I look for a band gap of 0.28 eV, within 0.06 eV, among 11 crystals that contain selenium. The calculations are done with PBEsol in FLEUR MaX-R8.1, one crystal at a time. I already know the mean atomic mass of all candidates. Here it is:

<table>
<tr><th>candidate</th><th>structure</th><th>mean atomic mass (u)</th></tr>
<tr><td>MgZnTeSe</td><td>Pmm2</td><td>74.06</td></tr>
<tr><td>HfSiSe</td><td>P4/nmm</td><td>95.18</td></tr>
<tr><td>Cd4SeS3</td><td>Pm</td><td>78.10</td></tr>
<tr><td>Zn2CdSe3</td><td>P3m1</td><td>80.01</td></tr>
<tr><td>Cd5Te4Se</td><td>I4/mmm</td><td>115.14</td></tr>
<tr><td>CdHg2Se3</td><td>P3m1</td><td>125.08</td></tr>
<tr><td>Mg4TeSe3</td><td>P3m1</td><td>57.72</td></tr>
<tr><td>MgHgTeSe</td><td>P3m1</td><td>107.87</td></tr>
<tr><td>CdHgSeS</td><td>Pmm2</td><td>106.01</td></tr>
<tr><td>SrCa3Se4</td><td>Pm-3m</td><td>65.47</td></tr>
<tr><td>Cd4Te3Se</td><td>Pmm2</td><td>113.93</td></tr>
</table>

Earlier results tell me that, for crystals that contain selenium, the band gap mostly goes down when the mean atomic mass goes up. This guides which candidate I try next.

For SrCa3Se4, the first candidate, I find 1.92 eV.

That is too high, so I turn to a crystal with a higher mean atomic mass: Cd4Te3Se, at 113.93 u. It gives 0.46 eV.

A linear estimate from the last two runs gives a mean atomic mass of about 119.90 u. The closest candidate still available is Cd5Te4Se, at 115.14 u, and it comes out at 0.00 eV.

So the search finds nothing. My results, read together with the rule behind the search, put the wanted mean atomic mass between 113.93 u and 115.14 u, yet I have no untried candidate in that range. For reference, the closest value was the one for Cd4Te3Se, 0.46 eV.